Here the pressure serves as the setting to be tuned. The goal is a lattice parameter b of 8.5570 Å for LuScSi2O7 (C2), within 0.0100 Å, as calculated with r2SCAN in VASP. The available runs cover the settings 0, 2, 4 and 8 GPa. No other setting can be run.

A first calculation is made at 0 GPa. It yields 8.6625 Å. It is known that pressure usually shortens the lattice parameters. With the current value too high, this fixes the side on which the next setting lies. The run at 4 GPa gave 8.5556 Å. The result meets the target of 8.5570 Å within the tolerance. No further run is needed, and the search ends after two runs. An interpolation between the runs places the exact value of 8.5570 Å at about 3.95 GPa.